Calculations with PBE+D3(BJ) in SIESTA are used to find the biaxial strain in the (010) plane that brings the in-plane stress of Si2GeSn3N8 (Pm) to 4.986 GPa within 0.500 GPa. Only the following settings can be evaluated: -1.6, -0.8, +0.8 and +1.6 %.

At -1.6 %, the initial run gives -4.739 GPa. With the result too low, the next setting is chosen on the side indicated by physics: more stretching needs more tensile stress. The run at +0.8 % returns 2.393 GPa. Using a linear estimate from the last two runs, the target lies at about +1.67 %. The nearest available setting, +1.6 %, gives 4.673 GPa. The result agrees with the target of 4.986 GPa within the tolerance, so no further runs are needed.

A summary of the runs, arranged in the order in which they were made, is given in the following table.

```
strain (%)	in-plane stress (GPa)
-1.6	-4.739
0.8	2.393
1.6	4.673
```